I looked for the pressure at which Ti2CS (P6_3/mmc) has a lattice parameter a of 3.137 Å, allowing 0.003 Å either way, and used PBEsol in the unnamed code for every run. The available settings are 0, 2.5, 5 and 10 GPa. No runs are possible between or beyond these values.

The first run, at 0 GPa, gave 3.166 Å. The current value is too high. Pressure usually shortens the lattice parameters, so I chose 5 GPa as the next setting. It gave 3.139 Å. Since this lies within the tolerance, no further runs were needed. The search took two runs in total.